# Search over the biaxial strain in the (0001) plane for a target effective hole mass in Mg2SiGeO6 (R3)

We determine the biaxial strain in the (0001) plane at which the effective hole mass of Mg2SiGeO6 (R3) reaches 1.87 mₑ within 0.03 mₑ, using PBEsol calculations in VASP. Calculations are available only at the following settings: -3.6, -2.4, -1.2 and 0 %.

The first setting, 0 %, yields 2.25 mₑ. With the first result, obtained at the end of the range, exceeding the target, the remaining candidates all lie on one side. -2.4 % follows and yields 1.67 mₑ.

Taking the last two results as linear gives about -1.6 % for the target. The nearest available setting is -1.2 %, with 1.89 mₑ. The target of 1.87 mₑ is thus reached within tolerance after three runs.